At what biaxial strain in the (111) plane is the Fermi velocity of AlCo (CsCl type) equal to 3.16 ×10⁵ m/s, within 0.01 ×10⁵ m/s? We answer with PBEsol runs in the unnamed code. Runs are possible only at 0, +0.75, +1.5 and +2.25 %.

The first run, at 0 %, gives 3.21 ×10⁵ m/s. Too high already at the end setting: this leaves only the settings on one side. Trying +0.75 % next gives 3.16 ×10⁵ m/s. This lies within the tolerance, so the search ends after two runs.